Question: which of 13 indium vacancies has a defect formation energy of 2.74 eV, within 0.20 eV? The defect formation energy is calculated for one candidate at a time, with SevenNet-0 in SevenNet.

Each candidate already has a calculated outward shift of the neighbours. These are:

| candidate | crystal structure | defect | mean outward shift of neighbours (Å) |
|---|---|---|---|
| In4AsP2N | R3m | In vacancy (next to 1 N), cell of 31 atoms | 0.18 |
| Ga2In3As5 | R3m | In vacancy (site 2 of 3), cell of 29 atoms | −0.36 |
| In3P2N | P3m1 | In vacancy (next to 1 N), +0.8% biaxial strain in the (0001) plane, cell of 23 atoms | 0.08 |
| In2AsP | R3m | In vacancy (next to 1 As and 3 P), cell of 27 atoms | −0.28 |
| Al3GaIn2N6 | P3m1 | In vacancy (site 2 of 2), cell of 35 atoms | 0.00 |
| AlInCu2O4 | R-3m | In vacancy, cell of 31 atoms | 0.08 |
| In4Au | I4/mmm | In vacancy (12-fold site), cell of 24 atoms | −0.02 |
| In2Ni9Sb | P4/mmm | In vacancy, cell of 47 atoms | −0.13 |
| In2CdO4 | Imma | In vacancy (6-fold site), cell of 27 atoms | 0.25 |
| GaIn3N4 | P-43m | In vacancy, cell of 31 atoms | 0.15 |
| AlIn5N6 | R3 | In vacancy (site 1 of 3), cell of 23 atoms | 0.34 |
| ScInN2 | R-3m | In vacancy, cell of 31 atoms | 0.12 |
| Sc2AlInO6 | R3 | In vacancy, cell of 39 atoms | 0.14 |

For indium vacancies, earlier results link a larger outward shift of the neighbours with a higher defect formation energy in most cases. Candidates are picked with this in mind.

First candidate: the In vacancy in In4Au, with a defect formation energy of 0.08 eV. The result is below target. Next comes the In vacancy in In2CdO4, whose outward shift of the neighbours is larger at 0.25 Å, and it gives 7.82 eV. The result is above target. Next comes the In vacancy in Al3GaIn2N6, whose outward shift of the neighbours is smaller at 0.00 Å, and it gives 5.28 eV. Closest so far: the In vacancy in Al3GaIn2N6, at 5.28 eV. The search rule and the results point to an outward shift of the neighbours from −0.02 Å to 0.00 Å for the wanted crystal, and no untried candidate has one in that range. Search closed after three runs with no crystal found.